We seek the biaxial strain in the (001) plane at which Ba2ZrTiO6 (P4/mmm) has an in-plane stress of -12.3 GPa, within 1.0 GPa. The answer comes from PET-OMAD-S+D3(BJ) calculations in UPET 0.3.1. Only the settings -3, -1.5, +1.5 and +3 % are available for runs.

The search begins at +1.5 %, with a result of 5.1 GPa. The current result is too high. Because more stretching needs more tensile stress, the search turned to -1.5 %, which gave -5.9 GPa. The last two runs define a straight line. It meets the target near -3.2 %. The nearest setting we can use is -3 %, which gives -12.9 GPa. The result lies within the tolerance. No further runs are needed.